Calculations with MEAM in LAMMPS 22 Jul 2025 serve to determine the pressure at which Rh (fcc) reaches a volume per atom of 13.49 Å³, within 0.03 Å³. Calculations can be carried out only at the following settings: 0, 3, 6 and 9 GPa.

The search starts at 0 GPa, which gives 13.72 Å³.

Because pressure lowers the volume per atom, a value that is too high indicates which side to search next. The choice is 6 GPa, giving 13.43 Å³.

The results at 0 GPa and 6 GPa lie on either side of the target. A run at 3 GPa, between them, gives 13.57 Å³.

None of the available settings gives a result within the tolerance. The target of 13.49 Å³ falls between the results of the neighbouring settings 3 GPa and 6 GPa. 6 GPa is the closer of the two, with 13.43 Å³, and a straight line between both results meets the target at about 4.7 GPa.